Which share of Te replaced by S brings the maximum zone-centre vibration frequency of HgTe (zinc blende) to 214.3 cm⁻¹, within 7.0 cm⁻¹? Calculations with r2SCAN, done in VASP, settle this. Only the settings 0, 25, 50, 75 and 100 % can be computed.

The search starts at 100 %. The result is 269.2 cm⁻¹. The first run used a setting at one end of the range. Its value was too high. Only settings on one side remain. The next run uses 50 %. It gives 230.9 cm⁻¹. From the last two runs, a straight line puts the target at about 28 %. At 25 %, the closest setting, the run gives 210.2 cm⁻¹. The result is close enough to the target. No further run is needed.